The question is which of 11 crystals that contain gallium has a band gap of 1.80 eV, within 0.10 eV. The band gap is calculated with PW91 in GPAW 26.7.0, one candidate at a time. Before these calculations, the geometries were relaxed with PBE. Known values of mean atomic mass for the candidates are as follows.

| candidate | structure | mean atomic mass (u) |
|---|---|---|
| Sc3GaO6 | R3 | 30.06 |
| GaIn2As2P | Imm2 | 80.03 |
| Ga2O3 | C2/m | 37.49 |
| BaGa4Cu3 | P4/mmm | 75.86 |
| Al3GaB2P6 | Pm | 29.84 |
| ScGaO3 | R3c | 32.54 |
| Ga6AsP5 | P3m1 | 54.01 |
| GaInSbAs | Pmm2 | 95.31 |
| AlGaPN | R3m | 35.42 |
| Sc2GaN3 | P-3m1 | 33.61 |
| Al5Ga2BN8 | P3m1 | 24.83 |

For crystals that contain gallium, earlier results link a higher mean atomic mass with a smaller band gap in most cases, which indicates where to look next.

ScGaO3 comes first and gives 3.57 eV.

A value that is too high calls for a higher mean atomic mass, so Ga6AsP5, whose mean atomic mass is 54.01 u, is calculated next, giving 0.96 eV.

With the result below the target, the search moves to a lower mean atomic mass and takes Ga2O3 (37.49 u), which gives 1.86 eV.

The search therefore ends here, with this crystal as the one sought.